### Exercise: choosing from crystals of three elements by band gap

The exercise asked which of 11 crystals of three elements had a band gap of 1.13 eV, within 0.10 eV. The band gap was calculated with PBE+D3(BJ) in the unnamed code, one candidate at a time.

Each candidate's formation energy had been calculated earlier. The values were as follows.

| candidate | formation energy (eV/atom) |
|---|---|
| TaWS4 (Pmma) | -1.0622 |
| Hf2Se3S (P-3m1) | -1.4161 |
| TaSbF8 (P2/m) | -2.6988 |
| HfTiTe4 (P-3m1) | -0.7494 |
| WMoSe4 (C2/m) | -0.6219 |
| ScAuF4 (Cmmm) | -2.5620 |
| CdSnO3 (R-3) | -1.4900 |
| W4Te3Se5 (Cm) | -0.3521 |
| LiHO (P4/nmm) | -1.6085 |
| Ti2CS2 (I4/mmm) | -0.7964 |
| In4SeS3 (R3m) | -0.5621 |

The choice was guided by earlier results for crystals of three elements: among them, a higher formation energy mostly came with a smaller band gap.

The first candidate was WMoSe4, whose band gap came out as 0.81 eV.

The last value fell short of the target, so Ti2CS2, with its lower formation energy of -0.7964 eV/atom, was calculated next, giving 0.00 eV.

For Ti2CS2, the result went the wrong way despite the rule of thumb. Clearly formation energy was not all that mattered, and the search continued. Since the value was below the target, the search moved to a lower formation energy with Hf2Se3S, at -1.4161 eV/atom, which gave 0.34 eV.

Since the value was below the target, the search moved to a lower formation energy with LiHO, at -1.6085 eV/atom, which gave 4.36 eV.

Treating the last two results as lying on a straight line suggested a formation energy of about -1.4539 eV/atom, so CdSnO3, with -1.4900 eV/atom, was calculated next, yielding 1.08 eV.

This crystal met the target within the tolerance, and the search ended after five runs.